This entry records a search among 11 crystals that contain potassium for one with an effective hole mass of 1.3 mₑ, to within 0.1 mₑ. Candidates are calculated one after another using r2SCAN in GPAW.

From previous calculations, the following values of the band gap are known for the candidates.

\begin{tabular}{lr}
\hline
candidate & band gap (eV) \\
\hline
K4NbVAg2S8 (F222) & 1.64 \\
KAlF4 (I-4m2) & 7.54 \\
K4AgAuBi2 (C2/m) & 1.30 \\
KGe2Br5 (I4/mcm) & 2.30 \\
Cs3KTi2Ag4Te8 (Amm2) & 1.14 \\
CsKPtC2 (P2/m) & 0.81 \\
KICl2 (R-3m) & 2.35 \\
K2NaAsCl6 (Fm-3m) & 3.38 \\
K2AgSbS4 (Fddd) & 1.94 \\
CsKScAgCl6 (F-43m) & 3.57 \\
K3SbS4 (I-43m) & 2.71 \\
\hline
\end{tabular}

Among crystals that contain potassium, a larger band gap has in earlier results mostly gone with a larger effective hole mass, and the selection is made accordingly.

1. The first calculation, for Cs3KTi2Ag4Te8, yielded 0.4 mₑ.
2. The result falls short of the target. The next candidate is therefore K3SbS4, whose band gap is larger at 2.71 eV. Its result was 1.6 mₑ.
3. The straight line through the two latest results met the target at a band gap of about 2.32 eV, and KGe2Br5, at 2.30 eV, was the nearest candidate left. It gave 2.1 mₑ.
4. The rule of thumb did not hold for KGe2Br5, whose result lies further from the target. The band gap alone is not decisive, so the search proceeds. As the value is too high, the search moved to a smaller band gap, choosing K4NbVAg2S8 (1.64 eV). The calculation gave 1.5 mₑ.
5. Drawing a straight line through the previous two results pointed to a band gap of about 1.42 eV. Among those left, K4AgAuBi2 (1.30 eV) was closest. Its result was 1.3 mₑ.

The result matches the target of 1.3 mₑ, so this is the crystal that was looked for. The search took five runs.